# A wanted bulk modulus and where to find it among crystals of space group P2/m

Our task is to find, among 10 crystals of space group P2/m, a crystal with a bulk modulus of 208.9 GPa, within 5.0 GPa. Each candidate is calculated in turn with r2SCAN, using VASP 6.6.1. From earlier calculations we already know the mean nearest-neighbour distance of each candidate, as listed in the following table.

```
candidate  mean nearest-neighbour distance (Å)
BaSrPb4                                 3.1968
Y2ScGaN4                                2.2620
Y2ScAlN4                                2.2606
Sc2AlGaN4                               2.1311
PtSnO4                                  2.0152
YSc2AlN4                                2.2239
YGa2InN4                                2.1727
Y2ScInN4                                2.3457
LaSc2AlN4                               2.1962
PtSnS4                                  2.4225
```

Our choice is guided by earlier results for crystals of space group P2/m, in which a larger mean nearest-neighbour distance mostly went along with a lower bulk modulus. Beginning with Y2ScInN4, we find a bulk modulus of 180.2 GPa. As the last result is too low, we pick LaSc2AlN4, whose mean nearest-neighbour distance of 2.1962 Å is smaller, and find 170.6 GPa. The result for LaSc2AlN4 moved away from the target, against the rule of thumb, so the mean nearest-neighbour distance is evidently not all that counts. We nevertheless continue the search. Since the value is too low, the search turns to a smaller mean nearest-neighbour distance, choosing PtSnO4 (2.0152 Å). It gives 209.2 GPa. The result lies close enough to the target of 208.9 GPa, and this crystal is therefore the one sought.